Screening crystals that contain tin by effective electron mass

To find which of 9 crystals that contain tin has an effective electron mass of 0.36 mₑ, within 0.01 mₑ, we run r2SCAN calculations in VASP on one candidate at a time. All structures had first been relaxed with a separate method, PBE.

From earlier calculations we already know the band gap for each candidate:

```
candidate,structure,band gap (eV)
HfSnO4,P2_1/m,3.23
Si6GeSnO16,C2/m,3.89
ScSnSe2I,I-4m2,0.87
GeSnTeS,Cm,0.57
CdGe2SnO7,C2,2.25
TiSnPb2O6,I4mm,2.57
Zn4SnS5,R3m,1.75
SrSn2PbO6,Pmm2,1.68
Si3Sn2C5,P3m1,1.04
```

Earlier results show a rule for crystals that contain tin: if the band gap is larger, the effective electron mass is mostly larger too. The choice follows this rule.

We start with HfSnO4. Its effective electron mass comes out as 0.45 mₑ. To come down, we choose TiSnPb2O6, whose band gap is smaller, at 2.57 eV. Its result is 0.73 mₑ. TiSnPb2O6 does not follow the rule of thumb, since its result is further from the target. So band gap is only a rough guide, and the search continues. To come down, we choose GeSnTeS, whose band gap is smaller, at 0.57 eV. Its result is 0.21 mₑ. A straight line through the last two results puts the target at a band gap of about 1.15 eV. Of the crystals left, Si3Sn2C5 (1.04 eV) comes nearest, and it gives 0.36 mₑ. This is the crystal we were looking for.